Target volume per atom of La2Lu2Y2O9 (P3m1) by varying the strain along [0001] under uniaxial stress

Question: which strain along [0001] under uniaxial stress gives La2Lu2Y2O9 (P3m1) a volume per atom of 14.480 Å³, to within 0.020 Å³? Runs with MACE 0.3.16 at the MACE-MPA-0 level settle it. The possible settings are -2.4, -1.2, 0, +1.2 and +2.4 %, and no others.

Starting at 0 %, we obtain 14.359 Å³.
Because stretching a crystal usually gives it more volume, a result that is too low points to +2.4 %. That run gives 14.526 Å³.
A straight line through the last two runs reaches the target near +1.7 %. The nearest available setting, +1.2 %, gives 14.441 Å³.
No available setting reaches 14.480 Å³ within tolerance. It lies between the results for the neighbours +1.2 % and +2.4 %, of which +1.2 % is closer, with 14.441 Å³. A straight line between them gives about +1.8 %.

Every run, listed in the order it was made:

```
strain (%)  volume per atom (Å³)
0                         14.359
2.4                       14.526
1.2                       14.441
```